Runs with PBEsol in VASP are used to find the share of Sc replaced by Al that brings the lattice parameter a of Sc3InO6 (R3) to 4.95 Å, within 0.02 Å. The choice is limited to 0, 33.3, 66.7 and 100 %, since runs are possible only there.

A first run at 66.7 % yields 5.11 Å. The value is too high. With one run the direction is unknown, so a second is made at 33.3 %, giving 5.22 Å. Reversing direction, a run at 100 % gives 4.96 Å. That is close enough to 4.95 Å. The search needed three runs in all.